# The mean nearest-neighbour distance of Hf2TiMoN4 (P4mm) as a function of pressure: work so far

The question for Hf2TiMoN4 (P4mm) is at which pressure its mean nearest-neighbour distance reaches 2.1012 Å, within 0.0006 Å. We answer it with PET-OMAD-S calculations in UPET 0.3.1. The setup allows runs at 0, 3, 6 and 9 GPa only, and nothing in between.

Our first calculation was done at 0 GPa. It gives 2.1056 Å. Our current value was too high. Physics helps here: pressure usually brings the atoms closer together. That fixes the side of the next setting, 3 GPa, and the run there gave 2.1011 Å. This result is inside the tolerance, so the search is complete. If we interpolate between the runs, the setting for exactly 2.1012 Å comes out near 2.93 GPa.